The question here is at which biaxial strain in the (001) plane the density of SiO2 (P4_12_12) reaches 2.051 g/cm³, within 0.009 g/cm³. We'll answer it with PBE calculations in VASP. The runs are limited to -1.2, 0, +1.2 and +2.4 %, with nothing in between.

At 0 %, the result is 2.165 g/cm³. We know that stretching a crystal usually lowers its density. With the current value too high, the sensible next step is +1.2 %, and that gives 2.107 g/cm³.

The linear estimate from the last two runs puts the target at about +2.4 %. At +2.4 %, the nearest option, we get 2.050 g/cm³. This result meets the target within the tolerance, and with three runs made, we're finished.